## Target mean nearest-neighbour distance in crystals of space group I-4m2 that contain oxygen

The mean nearest-neighbour distance of 10 crystals of space group I-4m2 that contain oxygen is calculated one by one with SevenNet-0 (SevenNet) until one reaches 1.767 Å within 0.010 Å. Known mean atomic mass for all candidates:

```
candidate   mean atomic mass (u)
LaTaSiGeO8                    46
VSbO4                         39
TaSbO4                        61
Cd5S4O                        71
LaNbSi2O8                     35
ErNbO4                        54
NbSbO4                        46
HfSiGeSnO8                    44
Cu4SiGeO8                     34
CsKBrNO8                      33
```

Among crystals of space group I-4m2 that contain oxygen, those with a higher mean atomic mass have mostly had a larger mean nearest-neighbour distance in earlier results, so the search uses mean atomic mass as a guide.

Start with LaNbSi2O8: 1.755 Å. This is too low, so the next candidate has a higher mean atomic mass: HfSiGeSnO8, with 44 u. It gives 1.775 Å. That meets the target of 1.767 Å, so this crystal is the one looked for. Stopped after two runs.